This section describes a search over 10 crystals of space group Pm-3m. The target is an effective hole mass of 2.28 mₑ, with a tolerance of 0.04 mₑ, and each effective hole mass is computed with GLLB-SC in GPAW, one candidate at a time. Structural relaxation was done beforehand with PBEsol.

From earlier calculations, the band gap of each candidate is already known. The values are listed below.

```
candidate  band gap (eV)
Mg3SbH3              3.7
Ca3SbN               1.6
Ca3AsN               2.2
Ba3PbTe4             2.4
Sr3CaS4              4.8
Na4Br3Cl             8.2
Sr4Te3S              3.6
Ba3SrF8             12.1
Ca3PN                2.4
Ca3BiN               1.6
```

Earlier results for crystals of space group Pm-3m show that those with a larger band gap mostly also have a larger effective hole mass. We used this to guide the choice of candidates.

1. First we calculate Mg3SbH3 and obtain 0.68 mₑ.
2. The last result falls short, so we go to Ba3SrF8, where the band gap is larger (12.1 eV). The calculation gives 2.28 mₑ.

This crystal therefore meets the requirement, which completes the search after two runs.